A target volume per atom for FeNi3 (R-3m): search over the biaxial strain in the (0001) plane

The task is set for FeNi3 (R-3m). At which biaxial strain in the (0001) plane does its volume per atom come to 10.79 Å³, within 0.03 Å³? Calculations with SevenNet-0 in SevenNet are used to answer this. The runs are limited to -2, -1, 0, +1 and +2 %.

The search is started at 0 %. The result is 10.95 Å³. The present value is too high. The side to search is set by a known relation: stretching a crystal usually gives it more volume. Accordingly −2 % is used. It yields 10.65 Å³. The last two runs are joined by a straight line. It meets the target at about −1.1 %. At −1 %, the nearest setting, 10.80 Å³ is found. With this, the tolerance is met after three runs. No further runs are made.